## Searching aluminium-doped crystals that contain oxygen for a wanted maximum gap near the Fermi level

Question: which of the 9 aluminium-doped crystals that contain oxygen reaches a maximum gap near the Fermi level of 4.914 eV, within 0.200 eV? It is answered by calculating one candidate at a time with PBE in VASP. Given data: the change in volume per atom of every candidate, taken from earlier calculations.

```
candidate  crystal structure                      defect  change in volume (%)
MgZnCd2O4               P3m1  Al-doped, cell of 32 atoms                  −2.8
MgTiB2O6                 R-3  Al-doped, cell of 40 atoms                  −1.1
Zn2CdO3                 P3m1  Al-doped, cell of 24 atoms                  −3.6
SiO2                    C2/c  Al-doped, cell of 24 atoms                   4.3
MgZn4O5                  R3m  Al-doped, cell of 30 atoms                  −0.2
Si2SnO6                   C2  Al-doped, cell of 36 atoms                  −0.1
Si2N2O                Cmc2_1  Al-doped, cell of 30 atoms                   2.1
TiGeO4                  Pnc2  Al-doped, cell of 24 atoms                  −1.3
SnPb2O4             P4_2/mbc  Al-doped, cell of 28 atoms                  −4.2
```

Since earlier results for aluminium-doped crystals that contain oxygen mostly pair a larger change in volume per atom with a larger maximum gap near the Fermi level, this trend directs the search. The first candidate is Al-doped SnPb2O4, with a maximum gap near the Fermi level of 2.169 eV. The result lies below the target, so Al-doped MgZn4O5, whose change in volume per atom is larger at −0.2 %, is tried. It gives 0.733 eV. Contrary to expectation, the value for Al-doped MgZn4O5 lies further from the target. Clearly more than change in volume per atom matters, so the search goes on. Since the value is too low, the search moves to a larger change in volume per atom. The choice is Al-doped SiO2 (4.3 %), which gives 5.321 eV. Above the target: a smaller change in volume per atom is needed, and Al-doped Si2N2O, at 2.1 %, gives 4.796 eV. That matches the target of 4.914 eV, and the search stops after four runs.